**Screening of crystals that contain lithium for a given minimum direct gap**

The goal is a crystal with a minimum direct gap of 6.538 eV, within 0.200 eV. The candidates are 13 crystals that contain lithium. We compute them one after another with HSE06 in VASP. Structural relaxation preceded these calculations and used PBEsol.

The following table gives the known mean atomic mass for all candidates.

```
candidate             mean atomic mass (u)
NaLiAs2Se4 (Cm)                       62.0
LiCuCl2 (P4/mmm)                      35.3
LiCuBrCl (P3m1)                       46.5
Li2WPbO6 (P4/m)                       50.1
Na3Li2F5 (I4/mmm)                     17.8
Li2PtH4 (I4/mmm)                      30.4
LiAlH4 (P-43m)                         6.3
Li5TaO5 (C2/m)                        26.9
Cs2LiAgCl4 (P4mm)                     65.3
LiAgS (half-Heusler)                  49.0
Li2HfO3 (C2/c)                        40.1
Li3N (P6/mmm)                          8.7
LiBeAs (P4/nmm)                       30.3
```

In earlier results for crystals that contain lithium, a higher mean atomic mass usually accompanies a smaller minimum direct gap. Candidates are chosen with this in mind.

The search begins with Li2PtH4. Its minimum direct gap is 3.283 eV.

This falls short of the target. The next candidate has a lower mean atomic mass. We choose Li3N, with 8.7 u, which yields 2.266 eV.

Contrary to the trend, Li3N takes us further from the target. This shows that the mean atomic mass does not decide everything. We continue. Since the value is below the target, we try LiAlH4, with a lower mean atomic mass of 6.3 u. This gives 6.572 eV.

This lies within the tolerance, so this crystal is the one looked for.